### Progress report: pressure and the density of states near the Fermi level of Ti3Cu5Mo2 (P3m1)

My target is a density of states near the Fermi level of 0.841 states/eV per atom for Ti3Cu5Mo2 (P3m1), with a tolerance of 0.004 states/eV per atom. I vary the pressure and calculate each setting with r2SCAN in VASP 6.6.1. My runs are restricted to 0, 5, 10 and 15 GPa.

At 0 GPa I get 0.927 states/eV per atom. Since the first value, taken at one end of the available settings, was too high, the remaining candidates all lie on a single side. Next comes 10 GPa, and it gives 0.866 states/eV per atom. A straight line through the last two runs reaches the target at about 14.1 GPa. The nearest available setting is 15 GPa, which gives 0.841 states/eV per atom. This result lies within the tolerance, and I ended the search at this point.